Calculations with HSE06@PBE in GPAW are used to determine the pressure at which the minimum direct gap of KCl (rock salt) comes to 6.79 eV, within a tolerance of 0.03 eV. It should be kept in mind that the geometries come from a prior relaxation with r2SCAN. For this question we are restricted to runs at 0, 1, 2, 3 and 4 GPa.

Starting at 0 GPa, we obtain 6.48 eV. With the first setting at the end of the range giving a value that is too low, there is only one direction left in which to look. The search therefore continues with 1 GPa, which yields 6.64 eV. A linear estimate from the last two runs places the target at roughly 1.9 GPa, so the next run is at the nearest available setting, 2 GPa. It gives 6.78 eV. That is within the tolerance around the target of 6.79 eV, which brings the search to an end.